This section asks what biaxial strain in the (0001) plane brings the in-plane stress of W3MoTe2Se6 (P3m1) to 1.1 GPa. A tolerance of 0.3 GPa applies, and the calculations use MACE-MPA-0+D3(BJ) in MACE 0.3.16. Runs can be carried out at -1.5, -0.75, +0.75 and +1.5 %, and at no other setting.

A first run at −0.75 % gives −1.3 GPa. So far the value is too low. The relevant fact is that more stretching needs more tensile stress. Accordingly, +0.75 % is tried next. Its result is 1.3 GPa. With this value the target is reached within the tolerance. The search is complete. Interpolation between the calculated points gives about +0.635 % for a value of exactly 1.1 GPa.